### Finding a given minimum direct gap among crystals that contain chlorine

Which of 12 crystals that contain chlorine has a minimum direct gap of 2.74 eV, within 0.10 eV? I calculated the minimum direct gap for one candidate at a time, using HSE03 in VASP. These values rest on structures relaxed with PBEsol.

The mean atomic mass of each candidate is already known and is listed below.

| candidate | mean atomic mass (u) |
|---|---|
| K3Mo2ClO7 (P6_3/mmc) | 35.1 |
| K2SnCl6 (Fm-3m) | 45.5 |
| SrHCl (P6_3/mmc) | 41.4 |
| CaHCl (P6_3/mmc) | 25.5 |
| Rb2SnCl6 (Fm-3m) | 55.8 |
| Cs2SnCl6 (Fm-3m) | 66.4 |
| Sr3SbCl3 (Pm-3m) | 70.1 |
| CaSnPbCl6 (P312) | 64.3 |
| Cu2AuCl3 (P3m1) | 71.7 |
| Ag6ICl5 (Cmmm) | 79.3 |
| K2CuSbCl6 (Fm-3m) | 47.6 |
| Sr3PCl3 (Pm-3m) | 57.2 |

In earlier results for crystals that contain chlorine, the minimum direct gap was mostly smaller where the mean atomic mass was higher. I took this as the guide for the search.

I started with Sr3PCl3. Its minimum direct gap comes out as 2.13 eV. The result is below the target, so I took K2CuSbCl6, with a lower mean atomic mass of 47.6 u. It gives 2.70 eV. That meets the target of 2.74 eV, and the search stops after two runs.